Here we search for the biaxial strain in the (001) plane that brings the mean nearest-neighbour distance of Mn2CrGaN (P4/mmm) to 1.9634 Å within 0.0020 Å, using LDA in the unnamed code. The available settings are -3, -2, -1 and 0 %, and no others can be used for a run.

At 0 %, the starting point, the result is 1.9999 Å.

The value so far is too high. Since stretching a crystal usually moves its atoms apart, the next run uses -2 %, which gives 1.9780 Å.

From the last two runs, a straight line suggests -3.3 %. We take the nearest available setting, -3 %, and obtain 1.9636 Å.

With this, we are within the tolerance of the target, and no further runs are needed.